Screening indium vacancies for a target defect formation energy

The question here is which of 10 indium vacancies has a defect formation energy of 4.62 eV, to within 0.10 eV. I calculated the defect formation energy of the candidates one after another with PET-OMat-S, using UPET. Table 1 lists the outward shift of the neighbours of each candidate, taken from earlier calculations.

```
candidate   crystal structure                                             defect  mean outward shift of neighbours (Å)
AlGa3In2N6               P3m1         In vacancy (site 1 of 2), cell of 35 atoms                                 0.061
YScInN3                  P3m1                       In vacancy, cell of 23 atoms                                 0.113
Sc2AlInN4                Pmm2                       In vacancy, cell of 31 atoms                                 0.044
ScAl3In2N6               P31m                       In vacancy, cell of 35 atoms                                 0.025
ScInCS                   P3m1                       In vacancy, cell of 35 atoms                                 1.020
AlGaIn2As4              P-42m                       In vacancy, cell of 31 atoms                                -0.306
ZnIn2S4                     –  In vacancy (4-fold site), sheet, cell of 27 atoms                                -0.168
Sc2Al2InN5               R-3m                       In vacancy, cell of 39 atoms                                 0.083
AlInSbAs                 P3m1        In vacancy (next to 4 As), cell of 35 atoms                                -0.227
In2Ru                    Fddd                       In vacancy, cell of 23 atoms                                -0.073
```

Among indium vacancies, a larger outward shift of the neighbours has in earlier calculations mostly gone together with a higher defect formation energy, and I relied on this to choose the next candidate.

The first candidate was the In vacancy in AlInSbAs, for which I obtained a defect formation energy of 2.89 eV.

Since the result is below the target, the next candidate was the In vacancy in YScInN3, with a larger outward shift of the neighbours of 0.113 Å. This gave 4.60 eV.

The crystal thus meets the criterion, and the search was complete after two runs.